## Tuning the volume per atom of K6ZnSe4 (P6_3mc) by pressure

Using PET-MAD-S 1.6 in UPET, we search for the pressure that gives K6ZnSe4 (P6_3mc) a volume per atom of 30.8 Å³, within 0.1 Å³. Only the settings 0, 0.5, 1 and 1.5 GPa were available for the calculations.

Starting with 0 GPa, we get 32.3 Å³. The value so far is too high. Since pressure lowers the volume per atom, the next setting should lie on the side that corrects this, so we try 0.5 GPa, which gives 31.5 Å³. Going by a straight line through the last two runs, the target lies at about 0.94 GPa. So the next run is at 1 GPa, the nearest possible setting, which gives 30.8 Å³. The result is within the tolerance, so the search is complete after three runs in total.